For AlInO3 (R3), which biaxial strain in the (0001) plane brings the minimum direct gap to 2.13 eV, give or take 0.02 eV? We find out by running LDA in SIESTA 5.4.2. In this set of calculations, runs are possible at 0, +0.75, +1.5 and +2.25 % and nowhere in between.

Our first calculation is at +0.75 %, and it gives 2.42 eV. The value is too high, and one run alone does not show the direction, so we add a run at +1.5 %. Result: 2.28 eV. A linear estimate from the last two points puts the target near +2.30 %, so we run at +2.25 %, the closest setting, and get 2.13 eV. This is within the tolerance, and no further runs are needed.